The question was which of 11 films that contain tantalum had a density of states near the Fermi level of 0.55 states/eV per atom, within 0.02 states/eV per atom. The density of states near the Fermi level was calculated with r2SCAN in VASP 6.6.1, one candidate at a time. The mean nearest-neighbour distance of each candidate was known from earlier calculations and is listed in the following table.

| candidate | crystal structure | film | mean nearest-neighbour distance (Å) |
|---|---|---|---|
| TiTaSi2Ge2(110) | F222 | 6.3 Å | 2.4630 |
| Ta2CN(11-20) | P3m1 | 6.5 Å | 2.0010 |
| Ta2WMo2(010) | Fmmm | 9.1 Å | 2.7221 |
| TaRu3(111) | Cu3Au type | 6.7 Å | 2.6648 |
| Zr2TaC2N(001) | I4/mmm | 20.5 Å | 2.2062 |
| Ta2W2Mo(010) | Cm | 9.0 Å | 2.6911 |
| TaW3Si8(001) | C2/m | 7.9 Å | 2.5299 |
| TaNbRu2(110) | P4/mmm | 4.3 Å | 2.6167 |
| Ta2C(11-20) | CdI2 type | 7.7 Å | 2.1248 |
| Ta3NbC4(010) | C2/m | 4.7 Å | 2.1705 |
| TaNbP2(010) | Pmm2 | 11.6 Å | 2.4766 |

Among films that contain tantalum, a larger mean nearest-neighbour distance had mostly gone with a higher density of states near the Fermi level in earlier results. The choice of candidates followed this trend.

The first candidate was Ta2WMo2(010), whose density of states near the Fermi level came out at 0.69 states/eV per atom. The value lay above the target. The next candidate therefore had a smaller mean nearest-neighbour distance: TaNbRu2(110), with 2.6167 Å, which gave 0.91 states/eV per atom. Against expectation, the result for TaNbRu2(110) lay further from the target, showing that the mean nearest-neighbour distance was not all that counted. Further candidates followed. As the value was above the target, Ta3NbC4(010) was calculated next, having a smaller mean nearest-neighbour distance, 2.1705 Å. It gave 0.54 states/eV per atom. The calculation for Ta3NbC4(010) gave 0.54 states/eV per atom, which met the target. In all, three runs had been made.